Problem: among 11 films with (10-10) faces, find one with a surface energy within 0.10 J/m² of 3.11 J/m². Method: PBEsol, in Quantum ESPRESSO, calculating one candidate after another.

For each candidate, the mean nearest-neighbour distance is available from earlier calculations, as listed here.

| candidate | crystal structure | film | mean nearest-neighbour distance (Å) |
|---|---|---|---|
| NiTe(10-10) | NiAs type | 3.4 Å | 2.58 |
| Y2In(10-10) | P6_3/mmc | 13.8 Å | 3.11 |
| ScAuO2(10-10) | P6_3/mmc | 13.9 Å | 2.03 |
| YSc2N3(10-10) | P-3m1 | 11.3 Å | 2.13 |
| Pb4SeS3(10-10) | R-3m | 6.1 Å | 2.71 |
| NaLaTe2(10-10) | R-3m | 6.6 Å | 3.04 |
| TiTaC2(10-10) | R-3m | 5.4 Å | 2.01 |
| HgS(10-10) | P6_3mc | 3.6 Å | 2.35 |
| Pd2Si(10-10) | P-62m | 11.2 Å | 2.41 |
| Ta2WN3(10-10) | P-62m | 13.4 Å | 2.02 |
| NiPd(10-10) | R-3m | 4.6 Å | 2.43 |

We can be guided by a trend seen before in films with (10-10) faces: those with a larger mean nearest-neighbour distance mostly have a lower surface energy.

A calculation for NaLaTe2(10-10) comes first and yields 0.58 J/m². We are below the target, so we move to HgS(10-10), with a smaller mean nearest-neighbour distance of 2.35 Å. Its result is 0.23 J/m². This goes against our rule of thumb: HgS(10-10) lies further from the target. Clearly the mean nearest-neighbour distance does not decide everything, and the search goes on. Since the value is too low, we look for a smaller mean nearest-neighbour distance. TiTaC2(10-10), at 2.01 Å, gives 4.20 J/m². The linear estimate from the last two results is a mean nearest-neighbour distance of about 2.10 Å. We take YSc2N3(10-10), whose mean nearest-neighbour distance of 2.13 Å is nearest, and obtain 3.12 J/m². That matches the target of 3.11 J/m², and the search is complete.